We want to know at which strain along a shortest lattice vector under uniaxial stress the minimum direct gap of WMoO6 (single layer) reaches 2.17 eV, within 0.02 eV. We answer this with PBEsol calculations in GPAW. Before these calculations, all structures were relaxed with a different method, PBE. Runs are available at -2.4, -1.2, 0, +1.2 and +2.4 % and at no other settings.

We begin at -2.4 % and obtain 2.39 eV. With the first run at a limit of the range and its value too high, the remaining choices all lie on one side. The run at -1.2 % yields 2.29 eV.

Fitting a straight line through the last two runs, we expect the target near +0.2 %. The closest setting available is 0 %, and there the result is 2.17 eV. The result is close enough to the target of 2.17 eV, and no further runs are needed.